Out of 12 films with (111) faces, we want the one with a work function of 5.10 eV, within 0.05 eV. Calculations use PBEsol in GPAW 26.7.0 and treat one candidate at a time. Earlier calculations give the mean nearest-neighbour distance of each candidate, as listed in the table below.

```
candidate      crystal structure                     film  mean nearest-neighbour distance (Å)
Zr3Cd(111)            Cu3Au type                   10.1 Å                               3.0235
Ta3Cu(111)            Cu3Au type                    7.0 Å                               2.7758
Al3Ag(111)                     –   9 Å, Ag at the surface                               2.8248
InAg3(111)            Cu3Au type                    4.8 Å                               2.9172
MgScPt2(111)                   –   8 Å, Pt at the surface                               2.7353
LaPd3(111)            Cu3Au type                    7.2 Å                               2.8649
FePd3(111)            Cu3Au type                    8.8 Å                               2.6108
Ru(111)                      fcc                   10.9 Å                               2.6001
Ge(111)                    Pm-3m                    9.2 Å                               2.6080
Mg3Si2Pb(111)                  –  15 Å, Pb at the surface                               2.7578
Sc3Sn(111)            Cu3Au type                    7.7 Å                               3.1241
TiZn3(111)            Cu3Au type                    8.9 Å                               2.6153
```

Earlier results for films with (111) faces show that those with a larger mean nearest-neighbour distance mostly have a smaller work function. We use this to decide which candidate to try next. The first candidate is Zr3Cd(111), and its work function comes out as 4.11 eV. The result is below target, so MgScPt2(111), with a smaller mean nearest-neighbour distance of 2.7353 Å, is next. It gives 3.77 eV. Here the trend breaks down: MgScPt2(111) ends up further from the target. We keep in mind that the mean nearest-neighbour distance is only a rough guide and continue. With the value too low, the next choice is Ru(111), which has a smaller mean nearest-neighbour distance of 2.6001 Å and gives 5.08 eV. This is the crystal that meets the target of 5.10 eV, so the search is complete.